At what biaxial strain in the (100) plane does the minimum direct gap of Al2In4SbAs5 (Cm) come to 0.59 eV, within 0.01 eV? To answer this, we carried out r2SCAN calculations with VASP 6.6.1. The setting can take only the values -2, -1, 0, +1 and +2 %, and no other values were available for the calculations.

At +2 %, the first calculation yields 0.41 eV. Because the first run was made at an extreme setting and its value came out too low, the search can move in one direction only. With 0 %, the result is 0.59 eV. This is within the tolerance, so the search is complete.